I search for the biaxial strain in the (111) plane that brings the minimum direct gap of Ca3SbN (Pm-3m) to 0.326 eV ± 0.007 eV, calculating with PBE in FLEUR. Structures had been relaxed with PBEsol prior to these runs. I can run calculations only at the following settings: -3, -2, -1 and 0 %.

Starting at -3 %, I get 0.229 eV. My first run used the setting at one end of the range, and its result came out too low. That leaves only settings on one side, so I ran -1 % next, which gives 0.323 eV. The value is close enough to 0.326 eV, so I end the search after two runs.